For Al2Ga4AsP5 (Pmm2), we look for the strain along [010] under uniaxial stress at which the mean nearest-neighbour distance comes to 2.367 Å, within 0.001 Å. Each run is a calculation with PET-OMAD-S in UPET 0.3.1. Calculations are available only at the following settings: -1.5, -1, -0.5 and 0 %.

The search begins at 0 %, where the result is 2.369 Å. The value so far is too high. Since stretching a crystal usually moves its atoms apart, the next setting should lie on the side this indicates, so we try -1 %. It gives 2.364 Å.

From a straight line through the two most recent results, the target lies at about -0.40 %. So the next run is at -0.5 %, the nearest available setting. It gives 2.367 Å. This lies close enough to the target, and we stop here.